# Crystals that contain cobalt: search for a crystal with the required volume per atom

This record covers a search among 10 crystals that contain cobalt for a volume per atom of 12.57 Å³ within 0.10 Å³. The volume per atom of each candidate was calculated individually, using PET-OMat-S in UPET. The mean atomic mass of each candidate was already known and is listed below.

| candidate | structure | mean atomic mass (u) |
|---|---|---|
| Co6NiPd | Pmm2 | 64.84 |
| Co2Ni2PdPt3 | Amm2 | 115.86 |
| CoNi2Si6 | I4/mmm | 38.31 |
| CoNiMoSi6 | Imm2 | 42.45 |
| TiMnCo2 | Heusler | 55.17 |
| CoNi2Sn6 | I4/mmm | 98.73 |
| MnFeCo3Pd3 | P2/m | 75.86 |
| CoB | CsCl type | 34.87 |
| TiCo6SiGe5 | P6mm | 60.98 |
| FeCoPt2 | Pmm2 | 126.23 |

Previous results for crystals that contain cobalt had shown that a higher mean atomic mass was mostly accompanied by a larger volume per atom, and the next pick was based on this.

The initial candidate, MnFeCo3Pd3, yielded a volume per atom of 13.14 Å³. Since the value exceeded the target, TiCo6SiGe5 was chosen for its lower mean atomic mass of 60.98 u. The result was 12.78 Å³. A linear estimate from the last two results placed the target near a mean atomic mass of 52.30 u. The closest remaining candidate, TiMnCo2 at 55.17 u, returned 12.50 Å³. The requirement was met, and no further crystals were examined.